Which of 14 crystals that contain barium has a formation energy of -0.84 eV/atom, within 0.10 eV/atom? To answer this, the formation energy was calculated for one candidate at a time with PBEsol in VASP 6.6.1. For reference, the table below lists the mean nearest-neighbour distance of all candidates, taken from earlier calculations.

| candidate | mean nearest-neighbour distance (Å) |
|---|---|
| Ba3Sr3Zn2N6 (P-6) | 2.24 |
| BaCa2PbO (P4/mmm) | 2.72 |
| BaNbNO2 (P4mm) | 2.11 |
| BaSrRu2O6 (Pmma) | 2.10 |
| BaBe2Sb2 (I4/mmm) | 2.73 |
| Ba3TeO2 (I4/mmm) | 2.70 |
| Ba2SrP2O8 (R-3m) | 1.78 |
| Ba2ZrSnO6 (Fm-3m) | 2.24 |
| BaSrZrHfO6 (P4/mmm) | 2.23 |
| BaPI (Cc) | 2.85 |
| BaCa (CsCl type) | 4.01 |
| BaCaVO4 (I4mm) | 2.10 |
| Ba3SrSi8 (Cmmm) | 2.70 |
| K5BaSrSb3 (I-4m2) | 3.55 |

Since, for crystals that contain barium, a larger mean nearest-neighbour distance has mostly been found together with a higher formation energy, this trend served as a guide for the choice.

The search opens with Ba2SrP2O8, whose formation energy comes out at -3.01 eV/atom. Since the value is below the target, the next choice is BaPI, whose mean nearest-neighbour distance is larger at 2.85 Å. The result is -0.81 eV/atom. Hence this crystal is the one being looked for, and no further candidates need to be examined.